Runs with HSEsol in VASP 6.6.1 were used to locate the thickness of a hydrogen-capped film with (110) faces at which the electron affinity of SiGe (zinc blende) equals 3.28 eV to within 0.03 eV. These runs start from structures that had already been relaxed with r2SCAN. We can run the calculations at 3.9, 5.9, 7.9 and 9.8 Å and at no other setting.

Starting at 5.9 Å, the result is 2.99 eV. The result lies below the target, so a second point is needed to find the direction. At 7.9 Å the value is 3.17 eV. The direction was right, but the step was too small. Going further to 9.8 Å gives 3.28 eV. The value is acceptably close to 3.28 eV, so no further runs are needed.